The task is to find which of 10 crystals of space group Amm2 has a density of states near the Fermi level of 0.70 states/eV per atom, within 0.03 states/eV per atom. The density of states near the Fermi level is calculated for one candidate at a time, with TPSS in VASP. The structures used here come from an earlier relaxation with r2SCAN.

The mean atomic mass of every candidate is already known. It is listed below.

<table>
<tr><th>candidate</th><th>mean atomic mass (u)</th></tr>
<tr><td>PtRu2W</td><td>145.3</td></tr>
<tr><td>PdWMoSi3</td><td>78.4</td></tr>
<tr><td>TiWMoSi3</td><td>68.7</td></tr>
<tr><td>PtWMo2</td><td>142.7</td></tr>
<tr><td>PdPtSi</td><td>109.9</td></tr>
<tr><td>TaNb4N5</td><td>62.3</td></tr>
<tr><td>InCuSn2O6</td><td>51.2</td></tr>
<tr><td>Mo2Si3Ge</td><td>58.1</td></tr>
<tr><td>Zr3CoPd2Ge3</td><td>84.8</td></tr>
<tr><td>Ta3CoPd2Ge3</td><td>114.7</td></tr>
</table>

Among crystals of space group Amm2, a higher mean atomic mass mostly goes with a higher density of states near the Fermi level. Earlier results show this. The choice of candidate follows from it.

The first candidate is InCuSn2O6. Its density of states near the Fermi level comes out at 0.29 states/eV per atom. The result is too low. Next comes Zr3CoPd2Ge3, with a higher mean atomic mass of 84.8 u. Its value is 0.70 states/eV per atom. This crystal is the one sought. The search ends.